### A target formation energy among crystals that contain zirconium

Aim: among 9 crystals that contain zirconium, find one with a formation energy of -3.1917 eV/atom, within 0.1000 eV/atom. Candidates are calculated one by one with r2SCAN in VASP.

The table lists the mean nearest-neighbour distance for each candidate, taken from earlier calculations.

```
candidate,mean nearest-neighbour distance (Å)
ZrTa5NiGe2 (Amm2),2.6224
Zr7HfC2N6 (Pm),2.2809
CaZr2PbO6 (Cmmm),2.1876
ZrTa3C4 (Pmmm),2.2418
Ba2ZrRuO6 (P4/mmm),2.1991
ZrSeS (C2),2.6124
ZrTaCN (R-3m),2.2443
Zr3Hf2O10 (C2/m),2.1858
ZrNb2 (cubic Laves),2.9334
```

Earlier results for crystals that contain zirconium show that those with a larger mean nearest-neighbour distance mostly have a higher formation energy. This guides the choice here, though the rule is drawn from crystals that contain zirconium only.

The search starts with Zr7HfC2N6, whose formation energy comes out at -1.7917 eV/atom.

That is too high, so next comes a crystal with a smaller mean nearest-neighbour distance: Zr3Hf2O10, at 2.1858 Å. It gives -3.7859 eV/atom.

A straight line through the last two results puts the target at a mean nearest-neighbour distance of about 2.2141 Å. Of those left, Ba2ZrRuO6 comes nearest (2.1991 Å) and gives -2.8473 eV/atom.

Above the target, so the search moves to a smaller mean nearest-neighbour distance. CaZr2PbO6, with 2.1876 Å, gives -3.1454 eV/atom.

Having found the crystal that meets the target, the search stops after four runs.